We look among 12 crystals that contain lutetium for one whose maximum zone-centre phonon frequency without LO shift is 298 cm⁻¹, to within 30 cm⁻¹. Each candidate is calculated separately with PBEsol in VASP 6.6.1. The table lists the volume per atom of every candidate, taken from earlier calculations.

| candidate | structure | volume per atom (Å³) |
|---|---|---|
| LuNbO4 | P-4m2 | 11.06 |
| LuNiBi | half-Heusler | 20.94 |
| LuGa2BiO6 | P4/mmm | 11.10 |
| LuPd2Sn | Heusler | 18.15 |
| LuTlCu2 | Heusler | 17.08 |
| LuYSi2O7 | C2 | 12.62 |
| Lu2ScAlO6 | C2/m | 11.03 |
| LuYO3 | P-3m1 | 12.70 |
| LuCu2Si2 | I4/mmm | 14.82 |
| Lu2MgTiO6 | P4/mmm | 10.99 |
| LiLuF4 | P2/c | 11.31 |
| LuAlO3 | P3m1 | 11.41 |

Earlier results for crystals that contain lutetium show that those with a larger volume per atom mostly have a lower maximum zone-centre phonon frequency without LO shift. That guides the choice here.

Starting with Lu2ScAlO6, we get a maximum zone-centre phonon frequency without LO shift of 724 cm⁻¹. Too high, so we go to a larger volume per atom: LuCu2Si2 (14.82 Å³), which gives 488 cm⁻¹. A linear estimate puts the required volume per atom at about 17.87 Å³. Among the remaining crystals LuPd2Sn, at 18.15 Å³, is nearest. Its result is 138 cm⁻¹. On a straight line through the last two points, the target needs a volume per atom of roughly 16.63 Å³. Nearest among those left: LuTlCu2, at 17.08 Å³. It gives 156 cm⁻¹. So this is where the search stops. Going by the results so far and the rule we used to pick candidates, the crystal we want should have a volume per atom between 14.82 Å³ and 17.08 Å³. None of the untried candidates falls in that range. The closest we got was LuTlCu2's, at 156 cm⁻¹.